Matching a required ionisation energy within a set of films that contain sulfur

Which of 15 films that contain sulfur reaches an ionisation energy of 8.99 eV, within 0.10 eV, is settled by calculation. With HSE06@PBE in GPAW 26.7.0, the candidates are treated one at a time. The geometry of each crystal comes from an earlier relaxation with PBE, which is a different method from the one used here. For each candidate, the band gap is already known from previous calculations, and the table below gathers them.

| candidate | crystal structure | film | band gap (eV) |
|---|---|---|---|
| SiS2(110) | I-42d | 6.0 Å | 3.35 |
| MgBe2Pb2S5(100) | C2/m | 12.9 Å | 1.43 |
| CdSO4(100) | Pmn2_1 | 6.6 Å | 4.62 |
| Pb3SeS2(110) | I4/mmm | 9.1 Å | 1.36 |
| ZnCd2Se2S(010) | Cm | 8.4 Å | 2.43 |
| Zn2SeS(11-20) | R3m | 4.0 Å | 3.65 |
| SnSeS(110) | Imma | 5.4 Å | 1.74 |
| HfPbS3(010) | Pnma | 5.7 Å | 2.73 |
| Zn3TeS2(10-10) | – | 10 Å, Te at the surface | 1.61 |
| Ba3ZnP2S(110) | P4/mmm | 9.9 Å | 1.16 |
| MgPbSeS(11-20) | R3m | 6.1 Å | 1.40 |
| Cd3SeS2(11-20) | P3m1 | 8.5 Å | 2.34 |
| Zn2CdHgS4(11-20) | P3m1 | 6.0 Å | 2.86 |
| InAgS2(110) | I-42d | 6.3 Å | 2.46 |
| MgHg2SeS2(11-20) | P3m1 | 4.3 Å | 3.11 |

Among films that contain sulfur, a larger band gap has mostly gone together with a higher ionisation energy in earlier results, and the search makes use of this.

First we calculate MgBe2Pb2S5(100), which gives 5.84 eV.

Since the value is too low, the next candidate is Zn2SeS(11-20), with a larger band gap of 3.65 eV. Its result is 6.76 eV.

This is too low, so the next candidate should have a larger band gap: CdSO4(100), with a band gap of 4.62 eV. It gives 8.95 eV.

With this, the crystal that matches the target of 8.99 eV has been found.